At which biaxial strain in the (001) plane does the volume per atom of HfSiO4 (I4_1/amd) reach 10.44 Å³, within 0.04 Å³? We answer this with OFR2 calculations in VASP. We can only run the calculations at -3, -1.5, 0, +1.5 and +3 %.

The search opens with a run at 0 %, which gives 10.68 Å³. So far the result is too high. We know that stretching a crystal usually gives it more volume, so the next run uses -1.5 %. It gives 10.47 Å³. That result is close enough to the target of 10.44 Å³, and we stop after two runs.